This entry searches 11 films that contain iron for one with a net spin moment per atom of 1.464 μB, within 0.060 μB. Candidates are calculated one by one with PBE in GPAW 26.7.0. Density of states near the Fermi level for each candidate, from earlier calculations:

| candidate | crystal structure | film | DOS within 0.2 eV of the Fermi level (states/eV per atom) |
|---|---|---|---|
| TiFeB2(110) | Pmn2_1 | 8.0 Å | 0.696 |
| Fe2W3(110) | – | 11 Å, Fe at the surface | 0.871 |
| FeCo3(110) | P4/mmm | 7.1 Å | 1.236 |
| FeCoNi2B2(110) | Fmm2 | 7.3 Å | 0.850 |
| TaFeN2(11-20) | P-6m2 | 7.4 Å | 0.557 |
| Fe2CoNi(001) | Cmcm | 6.2 Å | 0.879 |
| Fe2CoCu(110) | Pmmm | 6.2 Å | 1.189 |
| FeB(001) | Cmcm | 7.4 Å | 0.808 |
| Fe2Ni3(100) | – | 7 Å, Ni at the surface | 1.119 |
| Mn2FeGe(100) | Ama2 | 6.2 Å | 1.117 |
| FeCo(11-20) | R-3m | 5.1 Å | 1.179 |

Earlier results for films that contain iron show that a higher density of states near the Fermi level mostly goes with a larger net spin moment per atom. This guides the choice.

Starting with Fe2W3(110) gives a net spin moment per atom of 0.910 μB. The result is below the target. Mn2FeGe(100) has a higher density of states near the Fermi level (1.117 states/eV per atom) and is tried next. It gives 1.481 μB. This is the one that was looked for, with the target of 1.464 μB met.